Si3GeO8 (Immm): maximum zone-centre vibration frequency controlled by share of Si replaced by Sn

The target is a maximum zone-centre vibration frequency of 880 cm⁻¹ for Si3GeO8 (Immm), to within 7 cm⁻¹. The setting varied is share of Si replaced by Sn, and each run uses PBE in VASP. Of all possible settings, only 0, 33.3, 66.7 and 100 % are covered by calculations.

A first calculation at 100 % returns 740 cm⁻¹. Too low a value at the very first setting, which lies at one end of the range, leaves settings on one side only. Of these, 33.3 % is tried next and gives 853 cm⁻¹.

Moving further in the same direction, to 0 %, gives 881 cm⁻¹. That result meets the target of 880 cm⁻¹ within the tolerance, so no further runs are needed. An exact value of 880 cm⁻¹ corresponds, by interpolation, to about 1.2 %.